# Search among crystals of space group R3m that contain sulfur for a set elastic constant C12

Search among 11 crystals of space group R3m that contain sulfur for an elastic constant C12 of 42.3 GPa, tolerance 0.5 GPa. Method: PET-OMAD-S in UPET 0.3.1, one candidate per run. Earlier runs already give the mean nearest-neighbour distance for all candidates. See the table.

| candidate | mean nearest-neighbour distance (Å) |
|---|---|
| PtSn3SeS7 | 2.47 |
| CdHg4S5 | 2.54 |
| MgCdS2 | 2.46 |
| MgZn4S5 | 2.33 |
| Cd4Hg4TeSe4S3 | 2.59 |
| Mg2Zn3TeS4 | 2.38 |
| Cd2SeS | 2.55 |
| AlCdPS | 2.36 |
| Hg2SeS | 2.57 |
| Zn2SeS | 2.35 |
| Al2CS | 2.04 |

The choice follows a trend seen in earlier results. For crystals of space group R3m that contain sulfur, those with a larger mean nearest-neighbour distance mostly have a lower elastic constant C12.

The first run is on Mg2Zn3TeS4. It gives 45.3 GPa.

Too high, so we look for a larger mean nearest-neighbour distance. MgCdS2 has 2.46 Å. It gives 46.9 GPa.

MgCdS2 went the wrong way. So the mean nearest-neighbour distance is not all that counts. We go on. We are above the target. We pick a crystal with a larger mean nearest-neighbour distance. That is CdHg4S5, with 2.54 Å, and it gives 53.8 GPa.

The run on CdHg4S5 did not follow the mean nearest-neighbour distance trend. The result moved away from the target. The search goes on. Because the result is too high, we move to a larger mean nearest-neighbour distance and choose Cd4Hg4TeSe4S3 (2.59 Å). Its result is 42.6 GPa.

This is the crystal that was looked for. The search ends after four runs.